We sought the biaxial strain in the (001) plane at which the mean nearest-neighbour distance of La4Y2O9 (C2/m) reaches 2.3305 Å, within 0.0006 Å. The mean nearest-neighbour distance was calculated with PBE in GPAW. Only -0.8, 0, +0.8 and +1.6 % are available as settings for the runs.

We started at +1.6 %. This gives 2.3181 Å. Since the first run used an extreme setting and came out too low, the search could only continue in one direction. 0 % was next and gave 2.3260 Å.

From a straight line through the last two results, the target lies at about -0.91 %. At -0.8 %, the closest setting, the value is 2.3308 Å. The search stops here, since the result matches 2.3305 Å within the tolerance.